# Screening crystals of three elements by band gap: a guide for beginners

Here we search among 12 crystals of three elements for a crystal with a band gap of 7.012 eV, give or take 0.200 eV. Each candidate is calculated separately with TASK in VASP. Before these calculations, the crystal structures had already been relaxed with a different method, r2SCAN.

For each candidate the mean atomic mass is known in advance, as the following table shows.

| candidate | structure | mean atomic mass (u) |
|---|---|---|
| ScRuGe | P-62m | 72.9 |
| Al5GaSb6 | P3m1 | 77.9 |
| TiGa5Cu2 | I4/mmm | 65.4 |
| Al3GaO6 | R3 | 24.7 |
| CdGeP2 | P-4m2 | 61.7 |
| YWO4 | Cmmm | 56.1 |
| SrCaSb | I4/mmm | 83.2 |
| CaCd3F8 | Pm-3m | 44.1 |
| Ga4AsP3 | R3m | 55.8 |
| MgSiP2 | I-42d | 28.6 |
| TlCuSe2 | I-42d | 106.5 |
| Ge4P7N | R3 | 43.4 |

Earlier work on crystals of three elements shows a trend that helps here, since a higher mean atomic mass tends to come with a smaller band gap. Following this trend, we can pick the next candidate more sensibly.

For MgSiP2, the first candidate, the result is 2.151 eV.

Since the result is too low, the next candidate should have a lower mean atomic mass. Al3GaO6, at 24.7 u, gives 7.002 eV.

Since this result falls within the tolerance, we have found the crystal that matches 7.012 eV, after two runs.